Setting the mean nearest-neighbour distance of Si4Ge4PbC (R3m) through the pressure

For Si4Ge4PbC (R3m), the pressure is sought at which the mean nearest-neighbour distance comes to 2.3092 Å within 0.0020 Å. The runs use GFN1-xTB in tblite 0.8.0. Calculations are available only at the following settings: 0, 2, 4 and 6 GPa.

The first run, at 0 GPa, gives 2.3197 Å. The result is too high, and because pressure usually brings the atoms closer together, the next setting is 2 GPa. It yields 2.3092 Å. This is within the tolerance, which ends the search after two runs.